Using the unnamed code and r2SCAN, we search for the share of Sb replaced by Bi at which InSb (zinc blende) reaches a density of 6.0 g/cm³ within 0.1 g/cm³. Calculations are available only at the following settings: 0, 25, 50, 75 and 100 %.

We begin at 0 % and obtain 5.6 g/cm³.

Since the opening run sat at an end of the available settings and fell short of the target, the search can move in one direction only. The next candidate is 25 %, which yields 6.0 g/cm³.

This is within the tolerance, so the search ends.